### Finding a crystal of the desired maximum zone-centre phonon frequency without LO shift among crystals that contain lanthanum

The search covered 11 crystals that contain lanthanum, and the aim was a maximum zone-centre phonon frequency without LO shift of 744.57 cm⁻¹, within 20.00 cm⁻¹. The maximum zone-centre phonon frequency without LO shift was obtained for each candidate in turn with MACE-MPA-0 in MACE.

The table below lists the bulk modulus of the candidates, taken from earlier calculations.

| candidate | bulk modulus (GPa) |
|---|---|
| LaMgSi (I4_1md) | 58.61 |
| LaIrPb2O6 (R-3) | 79.95 |
| LaAg3Si2 (P6/mmm) | 83.35 |
| LaTi2TaO8 (I-4m2) | 172.60 |
| LiLaSn2O6 (P4/mmm) | 151.11 |
| La2LuScO6 (Pm) | 85.16 |
| NaLaZr2O6 (Cmmm) | 148.87 |
| LaSc2BO6 (R32) | 115.55 |
| NaLaPb2O6 (P4/mmm) | 119.89 |
| La2YTaO7 (Cmmm) | 139.74 |
| CaLaMg4 (F-43m) | 30.96 |

Earlier results for crystals that contain lanthanum had shown that those with a higher bulk modulus mostly had a higher maximum zone-centre phonon frequency without LO shift, and this guided the choice.

The search began with LaIrPb2O6, which gave 610.93 cm⁻¹.

The value lay below the target. The next candidate therefore had a higher bulk modulus: NaLaPb2O6, with 119.89 GPa, which gave 600.16 cm⁻¹.

With NaLaPb2O6, the search moved away from the target, contrary to the rule of thumb. The bulk modulus clearly did not account for everything, and the search continued. As the value was below the target, NaLaZr2O6 was calculated next, having a higher bulk modulus, 148.87 GPa. It gave 737.29 cm⁻¹.

This result met the target of 744.57 cm⁻¹ within the tolerance, so the crystal sought had been identified after three runs.